## How the pressure sets the volume per atom of BaS (rock salt)

The question is simple: for which pressure does the volume per atom of BaS (rock salt) come to 33.356 Å³, within a margin of 0.100 Å³? Calculations with PBE in CP2K supply the answer. The choice is limited, as the calculations can be carried out only at 0, 1, 2 and 3 GPa.

At 0 GPa, the starting point, the result is 34.078 Å³.

Because pressure lowers the volume per atom, a value that is too high points towards 2 GPa. Running that setting yields 32.586 Å³.

If the last two results are joined by a straight line, the target lies at about 1.0 GPa. The nearest setting available, 1 GPa, gives 33.287 Å³.

That lies within the tolerance, and no further runs are needed.